We want to know the pressure at which AlAgS2 (I-42d) has a volume per atom of 20.73 Å³, to within 0.04 Å³. The runs below were done with HSE06 in VASP. Keep in mind that runs exist for 0, 1, 2 and 3 GPa only.

Starting at 0 GPa, we obtain 21.36 Å³.

At this point the result is too high. It is known that pressure lowers the volume per atom. The search therefore continues with 1 GPa, and the value becomes 21.04 Å³.

Drawing a straight line through the last two results, we expect the target at about 2.0 GPa. The run at 2 GPa, the nearest setting we can use, gives 20.75 Å³.

Since this is within the tolerance, the search is complete.